# Selection by band gap among crystals of four elements

Which of 11 crystals of four elements has a band gap of 1.09 eV, within 0.10 eV? To answer this, the band gap is computed for each candidate in turn, with PBE+D3 in SIESTA. The candidates and their known mean atomic mass are listed below.

| candidate | mean atomic mass (u) |
|---|---|
| CsLiZnF4 (P4/mmm) | 40 |
| Na2Ag2TeSe (P4mm) | 78 |
| Al2GaIn2Sb5 (R3m) | 96 |
| AlGaIn2P4 (Cm) | 56 |
| Al2In3Sb3As2 (R3m) | 91 |
| Na4SiGeO6 (Cm) | 24 |
| AlGa2InSb4 (R3m) | 96 |
| MgZnSiO4 (Imma) | 26 |
| InAgP2O6 (C2) | 38 |
| MgZn2CdO4 (P4mm) | 41 |
| BaCaMg4P4 (P2/m) | 40 |

Previous results for crystals of four elements show mean atomic mass and band gap varying in opposite directions in most cases, those with a higher mean atomic mass having a smaller band gap. This was used to direct the search. The first calculation, for Na4SiGeO6, yields a band gap of 3.28 eV. The result lies above the target, so AlGaIn2P4, whose mean atomic mass is higher at 56 u, is calculated next. It yields 1.12 eV. Its value lies within the tolerance, and it is thus the crystal sought.